Finding the biaxial strain in the (100) plane that gives SiGe2Sn3N8 (Pm) its desired in-plane stress

Calculations with PET-MAD-S 1.6, performed in UPET 0.3.1, are used to locate the biaxial strain in the (100) plane at which SiGe2Sn3N8 (Pm) has an in-plane stress of -3.78 GPa, within 0.40 GPa. Calculations are available only at the following settings: -1.5, -0.75, +0.75 and +1.5 %.

A first calculation at +1.5 % yields 3.79 GPa. It is well established that more stretching needs more tensile stress. As the current result was too high, the setting +0.75 % was the sensible next choice, and it returned 1.86 GPa.

On a linear estimate from the last two runs, the target lies near -1.44 %. The nearest setting on offer is -1.5 %, with a result of -4.03 GPa. The result falls within the tolerance, which concludes the search.

All runs mentioned in the preceding account appear in the table below, listed in the order in which they were performed.

| strain (%) | in-plane stress (GPa) |
|---|---|
| 1.5 | 3.79 |
| 0.75 | 1.86 |
| -1.5 | -4.03 |